Choosing among crystals that contain gold by mean nearest-neighbour distance

We search 14 crystals that contain gold for a mean nearest-neighbour distance of 2.9882 Å, with a tolerance of 0.0400 Å, calculating one candidate at a time with SevenNet-l3i5 in SevenNet 0.13.0.

The table below lists the mean atomic mass of each candidate, which is already known.

| candidate | structure | mean atomic mass (u) |
|---|---|---|
| Hf2In3Au3 | Amm2 | 161.5 |
| LiAuB2C2 | P-3m1 | 41.6 |
| AgAuSn2 | Pnnm | 135.6 |
| Mn2AgAuAs2 | P-4m2 | 94.1 |
| Ga2Cu9Au | P3m1 | 75.7 |
| Au2Se3 | Fdd2 | 126.2 |
| LaAuPb | P6_3mc | 181.0 |
| SrAu2As2 | P4/nmm | 126.3 |
| LiSc2AuO4 | C2/m | 44.7 |
| NaSc2AuO4 | C2/m | 46.7 |
| Cu3AuSn4 | P-3m1 | 107.8 |
| ZnAu3 | Cu3Au type | 164.1 |
| MnAuSi | half-Heusler | 93.3 |
| LiMg2Au | R-3m | 63.1 |

Earlier results for crystals that contain gold show that those with a higher mean atomic mass mostly have a larger mean nearest-neighbour distance, and we use this to guide the choice.

Our first candidate, Ga2Cu9Au, gives 2.5670 Å. The value lies below the target, and the next choice is therefore SrAu2As2, with a higher mean atomic mass of 126.3 u. Its result is 2.7873 Å. From a straight line through the two most recent results, we need a mean atomic mass of about 172.4 u. ZnAu3, with 164.1 u, is the closest of the remaining candidates and gives 2.8994 Å. The result is below the target, so we move to a crystal with a higher mean atomic mass. We choose LaAuPb (181.0 u), which gives 3.0148 Å. This crystal meets the requirement, so no further candidates need to be checked.